## Matching a desired density within a set of crystals of space group P4mm

The question here is which of 9 crystals of space group P4mm has a density of 3.782 g/cm³, within 0.200 g/cm³. The density is calculated with SevenNet-l3i5+D3(BJ) in SevenNet 0.13.0, one candidate at a time.

The mean atomic mass of each candidate is already known and is listed below.

| candidate | mean atomic mass (u) |
|---|---|
| TiSnPb2O6 | 67.70 |
| MgCd2Sn3O6 | 58.44 |
| MgTiO3 | 24.03 |
| SnPbO2 | 89.48 |
| MgTiSe3 | 61.82 |
| ZrTiPb2O6 | 64.95 |
| BaSrTiSnO6 | 48.75 |
| LiNbO3 | 29.57 |
| MgTiS3 | 33.67 |

For crystals of space group P4mm, a higher mean atomic mass mostly goes with a higher density, as earlier results show. We use this to choose among the candidates. For MgCd2Sn3O6, the first candidate, the result is 6.192 g/cm³. The value lies above the target, so the next candidate should have a lower mean atomic mass. We choose LiNbO3 (29.57 u) and obtain 3.807 g/cm³. This is the crystal that was sought, so the search ends here.